Search for a target minimum direct gap among crystals of space group P-43m

The question considered is which of 10 crystals of space group P-43m reaches a minimum direct gap of 1.816 eV, with a tolerance of 0.100 eV. The minimum direct gap is computed candidate by candidate, with r2SCAN in VASP.

The mean atomic mass, known for all candidates, is given in the table below.

| candidate | mean atomic mass (u) |
|---|---|
| AlB3P4 | 22.91 |
| Mg3ZnS4 | 33.32 |
| Zr3HfSe8 | 90.33 |
| In4AsP3 | 78.39 |
| BaLi3GaTe4 | 82.03 |
| ScB3N4 | 16.68 |
| Mg3CdTe4 | 86.97 |
| GaIn3P4 | 67.26 |
| Y2Mg3As4 | 61.16 |
| GaIn3As4 | 89.23 |

The choice of candidate is guided by earlier results for crystals of space group P-43m: where the mean atomic mass is higher, the minimum direct gap is mostly smaller. The search starts with Zr3HfSe8, which gives 0.834 eV. This result is too low. A crystal with a lower mean atomic mass is therefore next. This is GaIn3P4, with a mean atomic mass of 67.26 u. It gives 1.225 eV. The straight line through the two most recent results reaches the target at a mean atomic mass of about 32.39 u. Mg3ZnS4, whose mean atomic mass of 33.32 u is nearest, yields 3.588 eV. On a straight line through the last two points, the target corresponds to a mean atomic mass of approximately 58.77 u. The nearest remaining crystal, Y2Mg3As4 (61.16 u), gives 2.018 eV. After four runs, the search is complete and has not found the wanted crystal. The interval from 61.16 u to 67.26 u is where its mean atomic mass is expected to lie, judging by the results so far and the search rule, yet no remaining candidate falls inside it. The value closest to the aim of 1.816 eV was 2.018 eV, obtained for Y2Mg3As4.